**Finding the right pressure for a chosen band gap in NaMgHBr2 (Pmmm)**

We look for the pressure that gives NaMgHBr2 (Pmmm) a band gap of 3.816 eV, within 0.007 eV. Each run is a PBE calculation in Elk 10.4.9. The structures themselves were not relaxed here. That was done before, with PBEsol. Runs were possible at a fixed set of settings only. These were 0, 0.5, 1, 1.5 and 2 GPa.

The search begins at 0 GPa, with a result of 3.688 eV. The search began at an extreme setting. The result came out too low. Only settings on one side can raise it, so 0.5 GPa is next. The new value is 3.726 eV. Fitting a straight line to the last two runs gives about 1.68 GPa. So the next run is at 1.5 GPa. It gives 3.801 eV. The change helped but fell short. A run further along, at 2 GPa, gives 3.836 eV. The best the search can offer is 1.5 GPa, with 3.801 eV. It is not within the tolerance. The target of 3.816 eV lies between the results for the neighbouring settings 1.5 GPa and 2 GPa. On a straight line between those results, it would be reached at about 1.71 GPa.